We look for a crystal with a Young's modulus of 72.07 GPa, within 2.00 GPa, among 8 crystals that contain phosphorus. Candidates are calculated one at a time with PET-OMat-S, using UPET. From earlier calculations, the mean nearest-neighbour distance is already known for each candidate. The values are as follows.

| candidate | structure | mean nearest-neighbour distance (Å) |
|---|---|---|
| Ba6Na2PN | P-3m1 | 3.146 |
| Ta4P3C | Pm-3m | 2.468 |
| Al2Ga3Sb3P2 | Cm | 2.487 |
| K2PbP3 | R-3m | 3.113 |
| Zn2Ge2AsP3 | C2 | 2.377 |
| Al2AsP | R3m | 2.410 |
| Al7Sb4P3 | Imm2 | 2.535 |
| GeSnAsP | Cm | 2.563 |

Earlier results for crystals that contain phosphorus show that those with a larger mean nearest-neighbour distance mostly have a lower Young's modulus. This guides the choice of candidates.

The first candidate is Ta4P3C, and its Young's modulus comes out at 211.23 GPa. Since the value is too high, the next choice is K2PbP3, with a larger mean nearest-neighbour distance of 3.113 Å. The result is 51.48 GPa. Since the value is too low, the next choice is Al7Sb4P3, with a smaller mean nearest-neighbour distance of 2.535 Å. The result is 84.37 GPa. That is too high. A candidate with a larger mean nearest-neighbour distance is needed, so GeSnAsP (2.563 Å) comes next and gives 71.08 GPa. That value is close enough to 72.07 GPa, so this crystal is the one sought, found after four runs.